# Adjusting the uniaxial stress of ZrTaCN (P3m1) by varying the strain along [1-100] under uniaxial stress

To determine the strain along [1-100] under uniaxial stress at which ZrTaCN (P3m1) attains a uniaxial stress of −9.75 GPa, within 1.00 GPa, a series of PBEsol calculations was carried out in Quantum ESPRESSO 7.5. Only the settings -2.4, -1.2, +1.2 and +2.4 % can be examined, as the runs are restricted to these values.

The search begins at +1.2 %, where the value is 4.88 GPa. Because more stretching needs more tensile stress, a result that is too high points to the side of the range where −1.2 % lies, and the run at that setting gave −4.93 GPa. Drawing a straight line through the last two points suggests a setting of about −2.4 %. The calculation at −2.4 %, the nearest possible value, gives −10.02 GPa. This lies within the tolerance, and the search ended there.

All runs mentioned in the preceding account are summarized below in their original order.

| strain (%) | uniaxial stress (GPa) |
|---|---|
| 1.2 | 4.88 |
| −1.2 | −4.93 |
| −2.4 | −10.02 |